### Searching crystals of space group C2 for a wanted volume per atom

We look among 11 crystals of space group C2 for one with a volume per atom of 33.18 Å³, within 0.60 Å³. Each candidate is calculated separately with r2SCAN in VASP 6.6.1. The table lists the mean atomic mass of the candidates, which is known in advance.

```
candidate       mean atomic mass (u)
Ti2AlSi2Ge                        42
Y3Sc3Ta2O14                       45
AlIn3Sb2P2                        85
ZnCd6Hg3Te8Se2                   126
Cu3SbTe2S2                        79
CaAgAuSiS4                        63
GaWP                              95
NaAl2Ag3B2S8                      42
KLiNb2O6                          33
Al3Mo3Si2Ge                       55
AlIn3Sb2As2                       96
```

Earlier results for crystals of space group C2 show that those with a higher mean atomic mass mostly have a larger volume per atom. We use this to decide which candidate to try next. We start with Ti2AlSi2Ge and obtain 15.04 Å³. As the value falls short of the target, the next candidate is chosen with a higher mean atomic mass. This is ZnCd6Hg3Te8Se2 (126 u), which yields 33.28 Å³. We have found the crystal we were looking for, after two runs.